The goal is the biaxial strain in the (100) plane at which ZrHfS4 (P2/m) has a mean nearest-neighbour distance of 2.5504 Å, to within 0.0010 Å. Each run uses PBE+D3(BJ) in the unnamed plane-wave code. Calculations can be done for -2, -1, 0, +1 and +2 % and for no other setting.

At 0 %, the result is 2.5425 Å.

The value so far is too low. Since stretching a crystal usually moves its atoms apart, the next setting is +1 %. It gives 2.5499 Å.

Close enough to the target of 2.5504 Å. The search ends after two runs.